The question here is at which biaxial strain in the (11-20) plane the volume per atom of RhRu (R-3m) reaches 13.33 Å³, within 0.02 Å³. We answer it with r2SCAN calculations in GPAW 26.7.0. The set of settings that can be run is fixed to -2.25, -1.5, -0.75 and 0 %.

We start at 0 % and get 13.74 Å³. The current result is too high. It is known that stretching a crystal usually gives it more volume, so the search continues with −1.5 %. This gives 13.46 Å³.

Going by a straight line through the two latest results, the target should be at roughly −2.20 %. So we take −2.25 %, the nearest available, and obtain 13.32 Å³. Since the value is within the tolerance, the workflow stops at this point.